**Finding a crystal with a chosen density among crystals of space group P4/mmm**

Question: which of 8 crystals of space group P4/mmm reaches a density of 11.5 g/cm³, within 0.5 g/cm³? I answer it one calculation at a time, with LDA in VASP 6.6.1.

Each candidate with its known mean atomic mass:

```
candidate  mean atomic mass (u)
NiPt                     126.89
Zr2SbN                    79.55
PdTc                     101.71
TaVN2                     64.98
NaSc                      33.97
TaN                       97.48
AuTc                     146.99
BaSrI4                   122.09
```

Previous results for crystals of space group P4/mmm link mean atomic mass and density. Those with a higher mean atomic mass mostly have a higher density, and I choose on that basis.

1. Starting with PdTc: 12.2 g/cm³.
2. The result is above the target, so the next pick has a lower mean atomic mass. That is TaN, with 97.48 u, and it gives 12.5 g/cm³.
3. The result for TaN moved away from the target, against the rule of thumb. So the mean atomic mass is not all that counts. I continue. Since the value is too high, we look for a lower mean atomic mass. TaVN2 has 64.98 u. It gives 11.4 g/cm³.

So this is the one, and I stop here.